Among 11 crystals of two elements, one with an elastic constant C11 of 57.46 GPa is sought. The tolerance is 10.00 GPa. Candidates are calculated one after another with LDA in CP2K. The volume per atom of each candidate is known from earlier calculations. The table lists these values.

| candidate | volume per atom (Å³) |
|---|---|
| SnO2 (Pa-3) | 10.8 |
| BiSe (P-3m1) | 28.3 |
| CuSe (zinc blende) | 19.5 |
| SnSe (rock salt) | 25.5 |
| GaP (zinc blende) | 19.7 |
| MgO (rock salt) | 9.2 |
| ZnI2 (P4_2/nmc) | 34.1 |
| Si5Sn3 (P-4m2) | 24.2 |
| NiSe (zinc blende) | 17.6 |
| LaP (rock salt) | 26.4 |
| GePb2 (fluorite) | 28.3 |

For crystals of two elements, earlier results link volume per atom and elastic constant C11. A higher value of one mostly comes with a lower value of the other. The choice of candidates follows this. A first calculation for NiSe yields an elastic constant C11 of 126.14 GPa. This result is too high. A crystal with a larger volume per atom is therefore next. This is Si5Sn3, with a volume per atom of 24.2 Å³. It gives 141.56 GPa. For Si5Sn3, the value went the wrong way. The volume per atom alone does not decide the outcome. The search continues. To bring the value down, the search moved to a larger volume per atom: GePb2, with 28.3 Å³, gave 61.25 GPa. This value is close enough to the target. No further crystal is checked.